## Finding the biaxial strain in the (001) plane that gives Ba3In2O6 (I4/mmm) its wanted volume per atom

This search asks at which biaxial strain in the (001) plane Ba3In2O6 (I4/mmm) reaches a volume per atom of 17.511 Å³, within 0.030 Å³. UPET with PET-OMat-S supplies the values. The available runs use -2.4, -1.6, -0.8 and 0 %, and nothing lies in between.

The first run, at 0 %, gives 18.057 Å³. The current result is too high. Since stretching a crystal usually gives it more volume, the next run moves to -0.8 %, which gives 17.870 Å³. From a straight line through the last two points, the target lies at about -2.34 %. The nearest setting, -2.4 %, gives 17.510 Å³. The result falls within the tolerance, which completes the search.